The aim is to find the pressure at which ZrO2 (P4_2/nmc) has a maximum zone-centre phonon frequency without LO shift of 687 cm⁻¹, to within 1 cm⁻¹. Each run uses LDA in the unnamed plane-wave code. Results can be obtained at 0, 1.5, 3 and 6 GPa, but not at intermediate settings.

Run one is made at 1.5 GPa and gives 668 cm⁻¹. Since the value is too low and one run cannot indicate the direction, 0 GPa is tried next and gives 661 cm⁻¹. A linear estimate from the last two results puts the target near 5.6 GPa. The closest setting available, 6 GPa, gives 687 cm⁻¹. With the target at 687 cm⁻¹, the result falls within the tolerance. The search therefore stops.